So here's the problem: for C (diamond), what thickness of a hydrogen-capped film with (110) faces gives a minimum direct gap of 2.695 eV, to within 0.030 eV? We'll work it out with r2SCAN calculations in VASP 6.6.1. The structures weren't relaxed again. They had been relaxed with PBEsol before. We can only run the calculation at a fixed set of settings, namely 3.8, 5, 6.3 and 7.5 Å.

So first we try 5 Å. That gives 2.756 eV.

That's over the target, and a single run doesn't show the direction. So we try 6.3 Å, and that gives 2.680 eV. That is within the tolerance, so the search ends here, after two runs.